The question is which of 10 crystals that contain niobium has an effective electron mass of 1.9 mₑ, within 0.1 mₑ. The effective electron mass is calculated for one candidate at a time with PBEsol in VASP 6.6.1.

Values of band gap, known for each candidate from previous calculations, are summarised in the following table.

| candidate | structure | band gap (eV) |
|---|---|---|
| LaNbPb2O6 | Fm-3m | 1.57 |
| TaNbO4F2 | Pmmm | 1.15 |
| TaNb2N5 | Cmc2_1 | 0.84 |
| NaNbS3 | R3c | 0.75 |
| CsNaNb2O6 | P4/mmm | 1.39 |
| NbVAg2O6 | Fm-3m | 0.35 |
| Na3NbS4 | P-43m | 2.86 |
| LaNbO4 | Pmc2_1 | 2.75 |
| Nb2Te2O9 | Fdd2 | 2.81 |
| Y2TaNbO8 | Immm | 2.35 |

The candidates were chosen with the help of a trend seen in earlier results for crystals that contain niobium: where the band gap is larger, the effective electron mass is mostly larger as well. For LaNbPb2O6, the first candidate, an effective electron mass of 0.3 mₑ is calculated. The result is below the target. Na3NbS4, whose band gap is larger (2.86 eV), is calculated next, and 2.4 mₑ is obtained. Following a straight line through the last two results, a band gap of about 2.55 eV should fit. Y2TaNbO8, with 2.35 eV, is the nearest remaining and gives 1.0 mₑ. The linear estimate from the last two results is a band gap of about 2.68 eV. The remaining candidate nearest to that is LaNbO4, at 2.75 eV, and it gave 1.9 mₑ. This crystal matches the target of 1.9 mₑ within the tolerance and is taken as the result of the search.